## Screening crystals that contain strontium for a given effective hole mass

Which of 12 crystals that contain strontium has an effective hole mass of 0.232 mₑ, within 0.040 mₑ? The effective hole mass is calculated with r2SCAN in VASP, one candidate at a time. Earlier calculations supply the band gap for all candidates, which are listed here.

```
candidate	structure	band gap (eV)
BaSrCd4As4	P-3m1	0.7
SrCa2Te3	P-3m1	2.0
SrZn2AsP	P4mm	0.5
SrPbPBr	Pmm2	0.3
SrCa2S3	P-3m1	2.8
NaSrP	P4/nmm	0.7
BaSr2Zr3O9	P4/mmm	3.8
CsSrBr3	Pnma	5.1
SrHfO3	P4/mbm	4.3
SrCaZn4P4	C2/m	1.1
SrMg2Sb2	P-3m1	1.3
SrCa2Se3	P-3m1	2.5
```

Within crystals that contain strontium, band gap and effective hole mass mostly rise together in earlier results, with a larger band gap giving a larger effective hole mass. This guides which candidate comes next.

1. The search starts with SrCa2S3, which gives 0.537 mₑ.
2. Since the value is too high, SrCa2Te3 follows, with its smaller band gap of 2.0 eV. The result is 0.360 mₑ.
3. By a straight line through the last two results, the target lies at a band gap of roughly 1.4 eV. Next is SrMg2Sb2 (1.3 eV), with a result of 0.260 mₑ.

Its result matches the target of 0.232 mₑ within the tolerance, and the search stops after three runs.